At which biaxial strain in the (0001) plane does the density of TiSnSeS3 (P3m1) come to 4.59 g/cm³, within 0.01 g/cm³? This was determined from PBE+D3(BJ) calculations in GPAW. Within this study, runs can be made at -4.5, -3, -1.5 and 0 % and at no other setting.

At -3 %, the initial calculation yields 4.69 g/cm³. At this stage the result was too high. It is known that stretching a crystal usually lowers its density, so 0 % was chosen next, giving 4.50 g/cm³. From a straight line through the two most recent points, the target lies at roughly -1.4 %. At -1.5 %, the closest setting available, we obtain 4.59 g/cm³. No further settings were tried, as this value falls within the tolerance. The search thus required three runs.